This record follows a search through 15 crystals of space group Pm for a shear modulus of 100.40 GPa, within 4.00 GPa. Each candidate is calculated in turn with PET-OMat-S, using UPET.

Earlier calculations provide the mean nearest-neighbour distance for all candidates. They are collected here.

<table>
<tr><th>candidate</th><th>mean nearest-neighbour distance (Å)</th></tr>
<tr><td>Mn3PtIrMo3</td><td>2.55</td></tr>
<tr><td>GaIn3N4</td><td>2.07</td></tr>
<tr><td>Fe3NiSb7As</td><td>2.52</td></tr>
<tr><td>Pt4RuMoSi6</td><td>2.44</td></tr>
<tr><td>HfSi2GeSn2N8</td><td>1.85</td></tr>
<tr><td>Ca3Ag2AuSb2P</td><td>2.85</td></tr>
<tr><td>Ge3PbTe2SeS</td><td>2.71</td></tr>
<tr><td>GaIn3Sb4</td><td>2.79</td></tr>
<tr><td>Al2GaInSbAs3</td><td>2.56</td></tr>
<tr><td>TiNb5Cr2C4</td><td>2.11</td></tr>
<tr><td>TiAlGa2P4</td><td>2.39</td></tr>
<tr><td>Zr2TiNiSi4</td><td>2.51</td></tr>
<tr><td>AlInB2N4</td><td>1.62</td></tr>
<tr><td>Cs4SnPb3I12</td><td>3.35</td></tr>
<tr><td>Co4CuIrWMo</td><td>2.53</td></tr>
</table>

The choice is guided by what earlier results show for crystals of space group Pm: where the mean nearest-neighbour distance is larger, the shear modulus is mostly lower.

The first candidate is Cs4SnPb3I12, whose shear modulus comes out at 4.37 GPa. Since the value falls short of the target, TiNb5Cr2C4 was taken next because of its smaller mean nearest-neighbour distance of 2.11 Å. The result is 98.14 GPa. The target of 100.40 GPa is met by TiNb5Cr2C4, at 98.14 GPa, after two runs.